The aim is to identify which of 10 crystals that contain gallium has a Young's modulus of 74 GPa within 4 GPa. Candidates are calculated one after another with PET-MAD-S 1.6 in UPET 0.3.1.

The following table lists the mean nearest-neighbour distance of every candidate, as known from earlier calculations.

```
candidate             mean nearest-neighbour distance (Å)
AlGaIn4Sb2As4 (P3m1)                               2.5812
AlGa4BN6 (P3m1)                                    1.8322
Al3Ga2In5Sb6As4 (Pm)                               2.6179
Al3GaSbAs3 (Pm)                                    2.4875
AlGa3TlP5 (R3m)                                    2.3825
YAlGa2N4 (Cm)                                      1.9527
Ga2CS (R3m)                                        2.0644
Al3Ga2P4N (Imm2)                                   2.2045
Ga3Bi2P (Imm2)                                     2.5028
GaIn2SbAs2 (I-4m2)                                 2.6052
```

Earlier results for crystals that contain gallium show that those with a larger mean nearest-neighbour distance mostly have a lower Young's modulus. This is used to guide the choice of candidates. A first calculation is made for AlGa3TlP5, yielding 106 GPa. This result is above the target, so a crystal with a larger mean nearest-neighbour distance is taken next: AlGaIn4Sb2As4, whose mean nearest-neighbour distance is 2.5812 Å. It gives 66 GPa. From the last two results, a linear estimate points to a mean nearest-neighbour distance of roughly 2.5415 Å. Among those left, Ga3Bi2P is closest with 2.5028 Å. It returns 75 GPa. This crystal is therefore accepted as the one looked for, and the search is concluded.